Using LDA in SIESTA 5.4.2, we calculate the density of CuCl (wurtzite) at several values of the biaxial strain in the (0001) plane until it reaches 4.595 g/cm³, within 0.010 g/cm³. Calculations are available only at -3, -1.5, 0, +1.5 and +3 %, so the answer has to be chosen from among these settings.

The search opens with a run at 0 %, which gives 4.540 g/cm³. As the value we have is too low, we use the fact that stretching a crystal usually lowers its density to decide where to go next. This points to −1.5 %, for which the calculation gives 4.594 g/cm³. Since this lies within the tolerance of the target value, we stop here, having made two runs in total.